**Finding a chosen surface energy among films that contain vanadium**

Which of these 8 films that contain vanadium has a surface energy of 3.38 J/m², within 0.10 J/m²? The surface energy is calculated with r2SCAN+rVV10 in the unnamed code, one candidate at a time.

For each candidate, the mean nearest-neighbour distance is known from earlier calculations:

```
candidate   crystal structure    film  mean nearest-neighbour distance (Å)
LuVO4(110)           I4_1/amd   5.0 Å                                 1.79
BiVO4(100)             P4/nbm   5.6 Å                                 1.80
MgVO3(010)               Cmcm  15.2 Å                                 1.82
VCoCu(010)               Imm2   7.0 Å                                 2.41
TaVO5(010)             P2_1/m   9.3 Å                                 1.78
NbVO5(010)                 Cm   5.5 Å                                 1.73
YVO4(101)              I4_1/a   9.1 Å                                 1.80
V8N(100)             P4_2/mnm  17.2 Å                                 2.19
```

Among films that contain vanadium, a larger mean nearest-neighbour distance has mostly gone with a higher surface energy in earlier results. That is a useful guide for picking the next candidate. First up is V8N(100), with a result of 3.21 J/m². Since the result is below the target, a crystal with a larger mean nearest-neighbour distance comes next. VCoCu(010), at 2.41 Å, gives 3.34 J/m². So this is the crystal in question, and the search stops after two runs.